## Screening of films that contain scandium for band gap

Calculations with r2SCAN in VASP, made for one candidate at a time, are used to identify which of 15 films that contain scandium has a band gap of 1.62 eV, within 0.10 eV.

Each candidate's mean nearest-neighbour distance, from earlier calculations, appears in the table below.

```
candidate,crystal structure,film,mean nearest-neighbour distance (Å)
ScAl2GaO6(10-10),P-3m1,5.4 Å,1.85
ScAlN2(110),P4/mmm,6.4 Å,2.06
Sc5GaN6(010),C2/m,14.1 Å,2.14
Sc4InN5(110),I4/mmm,9.0 Å,2.21
ScN(110),zinc blende,6.8 Å,2.04
ScAl5N6(010),C2/m,13.2 Å,1.97
ScBN2(11-20),P3m1,4.6 Å,1.63
ScIn2N3(100),Cmc2_1,5.3 Å,2.08
ScNbO4(001),P2/c,5.1 Å,1.89
Sc2Al(10-10),P6_3/mmc,8.4 Å,2.87
ScTaO4(100),I-4m2,5.9 Å,1.93
Sc2GeTe4(100),I-4m2,8.7 Å,2.80
ScInAu2(110),Heusler,7.1 Å,2.89
Sc2HfGeO7(010),Cm,8.8 Å,1.88
LiSc(0001),–,"10 Å, Sc at the surface",3.05
```

Among films that contain scandium, a larger mean nearest-neighbour distance has mostly gone with a smaller band gap in earlier results. The choice of candidate follows this.

For the first candidate, ScNbO4(001), the band gap comes out as 3.25 eV. This is too high, so a crystal with a larger mean nearest-neighbour distance comes next: Sc5GaN6(010), whose mean nearest-neighbour distance is 2.14 Å. It gives 0.91 eV. The last two results, on a straight line, point to a mean nearest-neighbour distance near 2.06 Å. Among the candidates not yet calculated, ScAlN2(110) (2.06 Å) lies nearest and gives 1.68 eV. That crystal meets the target of 1.62 eV, and the search stops here.